Goal of this search: a band gap of 8.96 eV for BeO (wurtzite), with a tolerance of 0.03 eV. The setting varied is biaxial strain in the (10-10) plane. Calculations use HSE06 in Quantum ESPRESSO. Structure relaxation was done separately, with PBEsol. We may pick from 0, +0.8, +1.6 and +2.4 %. No other setting can be run.

At 0 %, the first run gives 9.51 eV. At the end of the range, the first run gave a value that is too high. That leaves settings on one side only. Next is +0.8 %, which gives 9.36 eV. Draw a straight line through the last two results. It hits the target at about +2.93 %. We run the nearest setting, +2.4 %, and get 8.98 eV. This is within the tolerance. The search ends.